**A search over biaxial strain in the (0001) plane for the wanted density of TaN (P-62m)**

Take TaN (P-62m). We change its biaxial strain in the (0001) plane until the density is 13.97 g/cm³, within 0.03 g/cm³. The calculations are PET-OMAD-S, done in UPET. Nothing between the listed points is computed. The available settings are 0, +1, +2 and +3 %.

We start at 0 %. The result is 14.40 g/cm³. The value came out too high. What we know is that stretching a crystal usually lowers its density. So +2 % is the sensible next step. It gives 13.97 g/cm³. That is close enough to the target. The search took two runs.